At which strain along [11-20] under uniaxial stress does the density of Co3Ni2Pd5 (P3m1) come to 10.22 g/cm³, to within 0.01 g/cm³? Calculations with PBE in VASP are used to answer this. Calculations are available only at the following settings: -1.5, 0, +1.5 and +3 %.

A first calculation at 0 % returns 10.27 g/cm³. So far the result is too high. It is known that stretching a crystal usually lowers its density. The search therefore moves to +3 %, which yields 10.18 g/cm³.

The straight line defined by the last two runs meets the target at approximately +1.7 %. The next run is therefore made at +1.5 %, the nearest available setting, giving 10.22 g/cm³. With this result inside the tolerance, the search is complete after three runs.